The question is which of 13 crystals of two elements has a Drude plasma energy of 4.9 eV, within 0.2 eV. The Drude plasma energy is calculated for one candidate at a time with r2SCAN in the unnamed plane-wave code. The candidates and their Fermi velocities, as obtained in earlier calculations, are as follows:

| candidate | structure | mean Fermi velocity (×10⁵ m/s) |
|---|---|---|
| RhRu | P-3m1 | 4.67 |
| AlCu3 | P4/mmm | 10.44 |
| CaSi2 | CdI2 type | 6.55 |
| MoP | WC type | 6.39 |
| ScGa3 | Cu3Au type | 7.11 |
| BeNi | CsCl type | 4.33 |
| SnP | rock salt | 14.19 |
| Cu3Pt | I4/mmm | 7.76 |
| Ti2In | I4/mmm | 2.64 |
| TiAg | P-3m1 | 2.34 |
| NbRu | Cmmm | 4.29 |
| AuSn | P2_1/m | 10.56 |
| VMo3 | Immm | 6.88 |

For crystals of two elements, earlier results show that the Drude plasma energy is mostly higher where the Fermi velocity is higher, so the search follows that trend.

First up is AlCu3, with a result of 8.9 eV. As the result lies above the target, the search continues with NbRu, where the Fermi velocity is lower at 4.29 ×10⁵ m/s, and obtains 6.1 eV. Being too high, this calls for a candidate with a Fermi velocity that is lower. TiAg, at 2.34 ×10⁵ m/s, gives 2.5 eV. Being too low, this calls for a candidate with a Fermi velocity that is higher. Ti2In, at 2.64 ×10⁵ m/s, gives 3.9 eV. Going by the results so far and the rule that guided the search, the crystal we want should have a Fermi velocity somewhere between 2.64 ×10⁵ m/s and 4.29 ×10⁵ m/s, but none of the candidates still untried falls in that range. The closest result came from Ti2In, at 3.9 eV, so this is where the search ends after four runs.